## Finding the right biaxial strain in the (10-10) plane for a chosen minimum direct gap in Al2GaIn3N6 (P3m1)

For Al2GaIn3N6 (P3m1), the aim is a minimum direct gap of 0.48 eV, within 0.01 eV. The question is what biaxial strain in the (10-10) plane gets there, and r2SCAN calculations in VASP answer it. The search is confined to 0, +0.5, +1 and +1.5 %, as these are the only settings at which runs can be made.

To begin with, a calculation at 0 % yields 0.58 eV. With the first run at a limit of the range and its value too high, the remaining candidates all lie on one side. Trying +0.5 % next gives 0.53 eV.

A linear estimate puts the target at about +1.00 %. With +1 % as the closest available setting, the calculation returns 0.48 eV. That is within the tolerance, so the search ends after three runs.